Our question is this: which strain along the line at right angles to a shortest lattice vector under uniaxial stress brings the minimum direct gap of W2TeSe3 (single layer) to 2.40 eV, to within 0.01 eV? To find out, we run calculations with PBE0@PBE in GPAW. A different method, PBE, was used earlier to relax the crystal structures. For this question, the runs are limited to 0, +0.75, +1.5 and +2.25 %. Other settings cannot be computed here.

At 0 %, the first calculation gives 2.53 eV. Here is what we know so far: the first run used the end of the range, and its value is too high. The remaining settings all lie on one side of it. Trying +0.75 % next, we get 2.49 eV. A straight line through the last two runs reaches the target at about +2.44 %. The nearest setting available is +2.25 %, and it gives 2.40 eV. This result is within the tolerance, and we are done after three runs.

The table below lists every run described above, in the order in which it was made.

```
strain (%),minimum direct gap (eV)
0,2.53
0.75,2.49
2.25,2.40
```